We search 12 films with (100) faces that contain fluorine for an ionisation energy of 8.1 eV, with a tolerance of 0.2 eV, calculating one candidate at a time with PBEsol in VASP 6.6.1.

The following table gives the mean nearest-neighbour distance for each candidate, as found in earlier calculations.

```
candidate       crystal structure    film  mean nearest-neighbour distance (Å)
Li2AgF6(100)             P4_2/mnm   9.5 Å                                 1.89
MgFeF4(100)                  Cmmm   6.7 Å                                 1.96
SnPbOF2(100)                 Pmmn  15.9 Å                                 2.24
LiSbBr2F2(100)             Pmn2_1   7.8 Å                                 2.20
CsScF4(100)                 I-4m2   8.1 Å                                 2.11
BaCdSbF(100)               P4/nmm   4.6 Å                                 2.65
BaCdAsF(100)               P4/nmm   6.6 Å                                 2.59
Cd2HgF6(100)                 Immm   7.7 Å                                 2.30
NaBF4(100)                   Cmcm   3.4 Å                                 1.56
BaZnAsF(100)               P4/nmm   6.3 Å                                 2.49
PbClF(100)                 P4/nmm   4.1 Å                                 2.48
MgCdF4(100)                  Cmmm  10.4 Å                                 2.03
```

To guide the choice, we rely on earlier results for films with (100) faces that contain fluorine: where the mean nearest-neighbour distance is larger, the ionisation energy is mostly lower.

The search begins with Li2AgF6(100), for which the result is 8.8 eV. The value lies above the target, and the next choice is therefore MgCdF4(100), with a larger mean nearest-neighbour distance of 2.03 Å. Its result is 8.1 eV. The target of 8.1 eV is met within the tolerance, so this is the crystal we wanted.